Calculations with PBE in VASP were used to determine the pressure at which the lattice parameter b of Ge2BiSb3Te8 (Cm) reaches 4.21 Å, within 0.01 Å. No settings other than 0, 1.5, 3 and 4.5 GPa were considered in the calculations.

At 0 GPa, the first run yields 4.32 Å. The next run used 1.5 GPa, which gave 4.26 Å. This setting was chosen on the side indicated by physics, since pressure usually shortens the lattice parameters and the preceding value was too high. A linear estimate through the last two results gives about 2.7 GPa. The closest available setting, 3 GPa, is used next and yields 4.22 Å. The deviation from the target is within the tolerance. The search was therefore closed.